This protocol describes a search for the share of Pd replaced by Pt at which the lattice parameter b of Ni4Pd (R-3m) equals 2.610 Å within 0.001 Å. All runs use MACE-MPA-0 in MACE. For this question, only the settings 0, 33.3, 66.7 and 100 % are open to us in the runs.

The starting point is 33.3 %, with a result of 2.596 Å. This is too low, and one point alone does not tell us which way to move. The second run, at 0 %, gives 2.589 Å. A straight line through the last two runs reaches the target at about 100 %. The nearest available setting is 100 %, which gives 2.610 Å. Since this value is within the tolerance, we stop here, after three runs.

For reference, all runs are collected in the following table in the order they were carried out.

| share replaced (%) | b (Å) |
|---|---|
| 33.3 | 2.596 |
| 0 | 2.589 |
| 100 | 2.610 |